Finding the biaxial strain in the (10-10) plane at which YScGa2O6 (P-3m1) reaches a target in-plane stress

We now ask at which biaxial strain in the (10-10) plane the in-plane stress of YScGa2O6 (P-3m1) reaches 4.653 GPa, to within 0.800 GPa, and we answer this with calculations using r2SCAN in VASP. In answering this, we are restricted to the settings at which a run can be made, namely -3, -1.5, +1.5 and +3 %.

We begin at +3 %, where the calculation yields 7.922 GPa. We know that more stretching needs more tensile stress. With the current value too high, this points us toward -1.5 %, and the run there gives -4.287 GPa. Fitting a straight line to the last two points, we expect the target at about +1.8 %, so the next run is at +1.5 %, the nearest available setting. It yields 4.118 GPa. The result therefore lies close enough to the target of 4.653 GPa, and we stop after three runs.